The task: find the biaxial strain in the (010) plane at which TaCo3Ir3Mo (Amm2) has an in-plane stress of −4.11 GPa, to within 0.80 GPa. We compute with MACE-MPA-0 in MACE. The set of possible settings consists of -1.5, -0.75, +0.75 and +1.5 % and nothing in between.

At −1.5 %, the first calculation yields −8.08 GPa.

The current result is too low. We use the fact that more stretching needs more tensile stress and choose −0.75 % as the next setting. This run gives −3.98 GPa. This matches the target −4.11 GPa within the tolerance, so no further run is needed. The search uses two runs.